Here the task is to find which biaxial strain in the (100) plane gives BaCu2O2 (I4_1/amd) a band gap of 1.29 eV, within 0.02 eV, and PBE calculations in Quantum ESPRESSO do the work. Now, runs can be done at -4.5, -3, -1.5 and 0 %, but not at any other setting.

The first run is at 0 %, and it comes out at 1.40 eV. The first run lay at the limit of the available settings, and its value is too high. Of the settings left, -3 % is taken next. The result is 1.18 eV. Following a straight line through the last two results lands us near -1.5 %. Running at the closest setting, -1.5 %, we get 1.29 eV. That is close enough, and with three runs made the search is finished.